Finding a match for a given minimum direct gap in films that contain nitrogen

There are 11 films that contain nitrogen. We need one with a minimum direct gap of 4.2 eV within 0.1 eV. Each candidate is run separately with PBE in the unnamed code. From earlier calculations, the mean nearest-neighbour distance of every candidate is known. It is listed below.

```
candidate             crystal structure                     film  mean nearest-neighbour distance (Å)
Sc2InN3(010)                       Immm                    4.6 Å                               2.2012
Y2ScInN4(100)                     I-4m2                    9.6 Å                               2.2715
Ga2AsN(11-20)                       R3m                    3.6 Å                               2.0115
YSc4N5(100)                        C2/m                    9.4 Å                               2.1034
AlBPN(11-20)                       P3m1                    7.9 Å                               1.7138
BN(11-20)                      wurtzite                    7.7 Å                               1.4997
YSc2N3(001)                        Cmcm                   11.7 Å                               2.2213
Ga5In10As11N4(11-20)                  –   11 Å, N at the surface                               2.3453
NbN(110)                         I4_1md                   17.5 Å                               2.1863
YScInN3(11-20)                     P3m1                   10.1 Å                               2.1819
ScAl6In2N9(11-20)                     –  10 Å, Sc at the surface                               1.9074
```

The choice follows a trend seen in earlier results. For films that contain nitrogen, those with a larger mean nearest-neighbour distance mostly have a smaller minimum direct gap.

First candidate: Ga2AsN(11-20). Its minimum direct gap is 2.2 eV.

Too low, so we look for a smaller mean nearest-neighbour distance. BN(11-20) has 1.4997 Å. It gives 4.2 eV.

This is the crystal in question, and the search is done.